Task: find the biaxial strain in the (001) plane at which the mean nearest-neighbour distance of GeSnPb5C5 (Cm) reaches 2.301 Å, within 0.001 Å. Calculations use PBEsol in VASP. The available settings are limited to 0, +1, +2 and +3 %, and no runs are possible in between.

A first run at 0 % gives a value of 2.279 Å. Status: the value is too low. It is known that stretching a crystal usually moves its atoms apart. Setting +1 % lies on the side this indicates, and its result is 2.290 Å. A straight line through the last two runs reaches the target at about +2.0 %. The nearest available setting, +2 %, gives 2.301 Å. The search ends at +2 %, where the value is 2.301 Å. Three runs were needed.

The following table records each of the runs above in the sequence in which they were made.

\begin{tabular}{lr}
\hline
strain (\%) & mean nearest-neighbour distance (Å) \\
\hline
0 & 2.279 \\
1 & 2.290 \\
2 & 2.301 \\
\hline
\end{tabular}